I searched 13 films that contain bismuth for one with an ionisation energy of 6.36 eV, allowing 0.08 eV either way. The ionisation energy of each candidate came from a separate HSEsol calculation in VASP 6.6.1. The crystal structures themselves had been relaxed beforehand with a different method, PBE. Previous calculations provide the band gap of all candidates, as follows:

\begin{tabular}{lrrr}
\hline
candidate & crystal structure & film & band gap (eV) \\
\hline
Cd2Si2BiAs3(11-20) & – & 8 Å, Bi at the surface & 0.684 \\
Ga4BiSbP2(11-20) & – & 8 Å, Bi at the surface & 1.506 \\
Lu2Sc2BiSb2As(11-20) & – & 9 Å, As at the surface & 0.546 \\
BiSeI(010) & Pnma & 8.4 Å & 2.595 \\
BiSb(010) & P2\_1/m & 6.7 Å & 0.452 \\
YSc3In3Bi2N9(010) & – & 7 Å, Bi at the surface & 1.246 \\
AgBiS(010) & Pnma & 6.6 Å & 1.073 \\
CuBiSCl2(100) & Cmcm & 8.0 Å & 1.971 \\
CuBiSeO(100) & P4/nmm & 7.9 Å & 1.191 \\
Li2ScBiS4(010) & C2/m & 9.5 Å & 1.812 \\
BiSb3Te3Se3(010) & Cm & 8.3 Å & 1.424 \\
Bi2SeO2(101) & I4/mmm & 11.2 Å & 2.019 \\
Lu2Sc2BiSb2P(11-20) & – & 9 Å, P at the surface & 0.642 \\
\hline
\end{tabular}

The choice is guided by earlier results for films that contain bismuth: in those, a larger band gap mostly came with a higher ionisation energy. The first candidate is Li2ScBiS4(010), and its ionisation energy comes out at 5.64 eV. Too low, so the next choice is a crystal whose band gap is larger. That is BiSeI(010), at 2.595 eV, and it comes out at 6.38 eV. This is close enough to the target of 6.36 eV, so the search ends here, after two runs.